Out of 8 crystals of space group Pmc2_1 that contain germanium, which one has a lattice parameter b of 5.61 Å, to within 0.02 Å? I calculated the candidates one by one with PBEsol in SIESTA. As a guide, the mean atomic mass of all candidates is listed here.

| candidate | mean atomic mass (u) |
|---|---|
| NiPtGe2 | 100 |
| Pd2SiGe | 78 |
| ZnCdGeO4 | 45 |
| Pt2SiGe | 123 |
| Ni2SiGe | 55 |
| Co2SiGe | 55 |
| CoNiGe2 | 66 |
| CoNiSiGe | 55 |

Among crystals of space group Pmc2_1 that contain germanium, the earlier results show a trend: a higher mean atomic mass mostly comes with a larger lattice parameter b. This tells us where to look.

1. The first candidate is NiPtGe2, with a lattice parameter b of 5.99 Å.
2. Since the result is too high, I moved to a crystal with a lower mean atomic mass, namely CoNiGe2 (66 u), which gives 5.86 Å.
3. The value is above the target. A crystal with a lower mean atomic mass is needed, so I took ZnCdGeO4 (mean atomic mass of 45 u), and it gives 5.33 Å.
4. Too low, so the next choice is Ni2SiGe, whose mean atomic mass is higher at 55 u. The result is 5.61 Å.

So this is the one, and the search ends after four runs.